Finding the biaxial strain in the (0001) plane that gives BaSr2Ti3O9 (P-3m1) the right band gap

This search looks for the biaxial strain in the (0001) plane that brings the band gap of BaSr2Ti3O9 (P-3m1) to 1.63 eV, to within 0.01 eV, using PBEsol in CP2K 2026.2. Runs are available at 0, +0.75, +1.5 and +2.25 % and at no other settings.

To begin with, a run at 0 % gives 1.75 eV. The search began at the edge of the range, where the result turned out too high. That narrowed the options to settings on one side only, and the following run, with +1.5 %, gives 1.63 eV. The result sits close enough to the target to count as a hit, and the search finishes after two runs.